The target is a mean nearest-neighbour distance of 2.551 Å for W2MoSi6 (C2/m), within 0.002 Å, and the variable to adjust is the thickness of a film with (100) faces. Each run was a calculation with PET-MAD-S 1.6 in UPET. Because the available runs cover just 3.9, 7.9, 11.8 and 15.7 Å, the question can only be answered to the resolution of these settings.

At 7.9 Å, the first calculation gives 2.534 Å.

The value is below the target, but with only one result the direction is unclear, so I tried 11.8 Å next, which gives 2.552 Å.

This is within the tolerance, so the search ended here.